Finding the right share of Si replaced by Ga for a chosen volume per atom in V3Si (Pm-3n)

At which share of Si replaced by Ga does the volume per atom of V3Si (Pm-3n) reach 13.328 Å³, within 0.040 Å³? Calculations with PBE in Quantum ESPRESSO 7.5 can answer this. Runs were possible at a fixed set of settings only. These were 0, 25, 50, 75 and 100 %.

The first run is at 0 %. It gives 12.990 Å³. The search began at an extreme setting. The result came out too low. Only settings on one side can raise it, so 25 % is next. The new value is 13.181 Å³. A linear estimate puts the target at roughly 44 %. We try 50 %, the nearest setting, and get 13.348 Å³. This is close enough to the target of 13.328 Å³. The search stops after three runs.